Strain along [0001] under uniaxial stress as a control on the volume per atom of MgCo7O8 (P3m1)

Using rigid-ion Morse in LAMMPS, we look for the strain along [0001] under uniaxial stress that brings the volume per atom of MgCo7O8 (P3m1) to 12.020 Å³, within 0.004 Å³. The answer has to come from a fixed set of settings, because runs are possible only at -0.75, 0, +0.75 and +1.5 %.

We start with 0 % and obtain 11.989 Å³. The last value is too low, and stretching a crystal usually gives it more volume. So we step to +0.75 %, where the calculation returns 12.018 Å³. This is within the tolerance, so the search stops here.